The aim is to find the share of S replaced by Te at which PbS (rock salt) has a Debye temperature of 206.5 K, to within 2.0 K. Calculations were carried out with PBE in VASP. The available settings are limited to 0, 25, 50, 75 and 100 %.

The first run, at 50 %, gives 193.7 K.

As the value falls short of the target and the direction is not yet known, the next run is placed at 25 %. It gives 205.9 K. The tolerance is satisfied with this run, which concludes the search after two runs.